### Finding the biaxial strain in the (0001) plane that gives AlB5N6 (P-62m) a chosen volume per atom

Calculations with PBE+D3(BJ) in GPAW 26.7.0 are used to find the biaxial strain in the (0001) plane at which the volume per atom of AlB5N6 (P-62m) comes to 10.10 Å³, within 0.05 Å³. The choice is limited to 0, +1.5, +3 and +4.5 %, since these are the only settings at which runs can be made.

The search starts at +4.5 %, with a result of 10.26 Å³.

It is known that stretching a crystal usually gives it more volume. As the value obtained so far is too high, the search moves to +3 %, and the result there is 9.99 Å³. Neither of the adjacent settings +3 % and +4.5 % gives a result within the tolerance, although the target of 10.10 Å³ lies between them. The nearer one is +3 %, with 9.99 Å³. If the result varied linearly between them, the target would be reached at about +3.6 %.